Calculations with PBEsol in the unnamed code are used to determine the thickness of a film with (100) faces at which TaW2Si6 (C2/m) has a surface energy of 2.53 J/m², within 0.01 J/m². Calculations are available only at 4, 7.9, 11.9 and 15.8 Å, so the question can be answered only for these settings.

The first run, at 11.9 Å, gives 2.58 J/m². Too high a value after one run leaves the direction open, so 7.9 Å is tried next and gives 2.53 J/m². This lies within the tolerance, and the search ends.